A survey of crystals of two elements for a prescribed density

The aim here is to identify, among 11 crystals of two elements, a crystal whose density equals 1.3 g/cm³ within 0.3 g/cm³. Candidates are calculated one after another with PBE in the unnamed plane-wave code. The table below gives the mean atomic mass of every candidate, which is known in advance.

\begin{tabular}{lr}
\hline
candidate & mean atomic mass (u) \\
\hline
PdOs3 (Cu3Au type) & 169.28 \\
NaH (P4/nmm) & 12.00 \\
BP (CsCl type) & 20.89 \\
Si2Ge (CdI2 type) & 42.93 \\
Hf5S3 (P-6m2) & 123.58 \\
CsI (P4mm) & 129.91 \\
WSe3 (I4/mmm) & 105.19 \\
AlRu4 (I4/m) & 86.25 \\
Zr7O16 (P1) & 38.89 \\
PbO (NiAs type) & 111.60 \\
Ti6Ge (P4/mmm) & 51.40 \\
\hline
\end{tabular}

Earlier results for crystals of two elements show that those with a higher mean atomic mass mostly have a higher density, and this guides the choice of candidates.

The first calculation, for WSe3, gives a density of 10.0 g/cm³. Being too high, this value points to a crystal with a lower mean atomic mass. BP, with 20.89 u, is calculated next and gives 3.5 g/cm³. To lower the result, the search moves to a lower mean atomic mass, selecting NaH (12.00 u). The value obtained is 1.4 g/cm³. This crystal thus satisfies the criterion, and the search ends here.